Finding the pressure that gives Si3Ge2SnC2 (Cm) the wanted mean nearest-neighbour distance

The task is to determine the pressure that brings the mean nearest-neighbour distance of Si3Ge2SnC2 (Cm) to 2.0957 Å ± 0.0020 Å, by calculations with PET-OMat-S in UPET. Only the settings 0, 1.5, 3 and 6 GPa can be computed.

Run one is made at 3 GPa and gives 2.0812 Å. The current result is too low, and pressure usually brings the atoms closer together. This points to 1.5 GPa as the next setting. The run there gives 2.0903 Å.

A linear estimate from the last two results puts the target near 0.6 GPa. The closest setting available, 0 GPa, gives 2.1002 Å. The results for 0 GPa and 1.5 GPa, two neighbouring settings, enclose the target of 2.0957 Å, yet neither is within the tolerance. No setting is found. The best available is 0 GPa, with 2.1002 Å. Linear interpolation between the two suggests about 0.7 GPa.